The aim is to find the share of Li replaced by Na at which Li2Te (antifluorite) has a maximum zone-centre vibration frequency of 383.5 cm⁻¹, within 10.0 cm⁻¹. Method: PET-OMAD-S in UPET 0.3.1. The available settings are 0, 25, 62.5, 75 and 100 %, and no others can be run.

The search starts at 75 %, with a result of 238.1 cm⁻¹. That is too low, and one run does not show which way to go. A second run at 100 % gives 190.3 cm⁻¹. The last step went the wrong way. The next run goes to the other side, at 25 %, and gives 322.6 cm⁻¹. The last step went the right way but not far enough. At 0 %, further on, the result is 383.1 cm⁻¹. The result lies within the tolerance, so no further run is needed.